Sc2Ge2O7 (C2/m): finding the right pressure for a target density

We want the density of Sc2Ge2O7 (C2/m) at 4.325 g/cm³, within 0.020 g/cm³, and need the pressure that gets us there. Method: r2SCAN, program: VASP. The available settings are limited to 0, 3, 6, 9 and 12 GPa, and the answer must be sought among these.

Run 1 at 12 GPa gives 4.501 g/cm³. 6 GPa is the next setting to try, since the current value is too high and pressure raises the density. It comes out at 4.338 g/cm³. That matches 4.325 g/cm³ within the tolerance. Search finished.